Using optB88-vdW in CP2K 2026.2, I searched for the pressure at which the volume per atom of CdGeSn2O4 (Cm) equals 16.9 Å³, within a tolerance of 0.1 Å³. Runs are possible only at the following settings: 0, 1.5, 3 and 4.5 GPa.

I began at 4.5 GPa, which gave 15.5 Å³. It is known that pressure lowers the volume per atom. As the value was too low, the next run used 3 GPa, and the result was 15.9 Å³.

On a straight line through the two latest runs, the target falls at about -0.7 GPa. The run at 0 GPa, the closest available, gave 16.9 Å³. As this is within the tolerance, no further runs were needed. The search took three runs in total.